Selecting from crystals of space group P-4m2 by minimum direct gap

The task is to find, among 11 crystals of space group P-4m2, a crystal whose minimum direct gap is 0.6 eV, within 0.1 eV. Each candidate is calculated in turn with PBE as implemented in VASP 6.6.1. As a starting point, the table below gives the formation energy of each candidate, taken from earlier calculations.

| candidate | formation energy (eV/atom) |
|---|---|
| KLiHfN2 | -0.9219 |
| Rb3K3Cu2O2 | -0.4032 |
| Cd4Te3S | -0.4780 |
| Zr2HfSiO8 | -2.9576 |
| Zr2HfSnO8 | -2.9595 |
| Li4Hf2SiGeO10 | -2.6413 |
| Zr2HfGeO8 | -2.8598 |
| YTaN2F2 | -2.1692 |
| AlBP2 | -0.2652 |
| Cu3Ag3N2 | 0.5255 |
| TiSnO4 | -2.2018 |

For crystals of space group P-4m2, earlier results indicate that the minimum direct gap is mostly smaller when the formation energy is higher. The search makes use of this.

The first candidate is Zr2HfSnO8, with a minimum direct gap of 2.4 eV.

Since the result is too high, the next candidate should have a higher formation energy. We choose Cd4Te3S, with -0.4780 eV/atom, and obtain 0.5 eV.

This crystal matches the target of 0.6 eV within the tolerance and is the one that was looked for.